**Biaxial strain in the (10-10) plane required for a target band gap in Al2O3 (R-3c)**

This search determines the biaxial strain in the (10-10) plane that gives Al2O3 (R-3c) a band gap of 5.84 eV within 0.02 eV. Each run is a PBEsol calculation in GPAW. Results can be obtained for 0, +0.5, +1 and +1.5 %, and for no setting in between or beyond.

The search begins at +0.5 %, which gives 5.96 eV. The result lies above the target. With only one run the trend is unknown, so +1 % is tried next and gives 5.84 eV. This is within the tolerance, and the search ends here.